This entry searches 11 crystals of three elements for a refractive index of 2.03, within 0.03. Each candidate is calculated in turn with PBEsol in VASP. Earlier calculations give the minimum direct gap of each candidate. They are listed below.

| candidate | minimum direct gap (eV) |
|---|---|
| Al6WO12 (R-3) | 3.21 |
| HfTiO4 (P2_12_12) | 2.72 |
| HfSi5N8 (R-3m) | 1.77 |
| Mg2GeO4 (spinel) | 3.23 |
| K2MgH4 (I4/mmm) | 3.72 |
| Zn2SeS (P-4m2) | 1.55 |
| Sc4GaN5 (I4/m) | 1.31 |
| BaSr2Cl6 (P-6) | 4.43 |
| MgSiN2 (I-42d) | 3.56 |
| Li3AsO4 (Pmn2_1) | 4.37 |
| MgZnO2 (Cmmm) | 1.96 |

Earlier data on crystals of three elements link the minimum direct gap to the refractive index. A larger minimum direct gap there mostly means a lower refractive index. This directs the search.

The first candidate is Li3AsO4. Its refractive index comes out at 1.69. The result is below the target. The next candidate should have a smaller minimum direct gap. MgSiN2, at 3.56 eV, gives 2.12. A straight line through the last two results puts the target at a minimum direct gap of about 3.73 eV. Of the candidates left, K2MgH4 comes nearest, with 3.72 eV. It gives 1.81. Search closed without a match after three runs. The results so far and the search rule put the wanted minimum direct gap between 3.56 eV and 3.72 eV. No untried candidate has a minimum direct gap in that interval. The closest result was that of MgSiN2, at 2.12.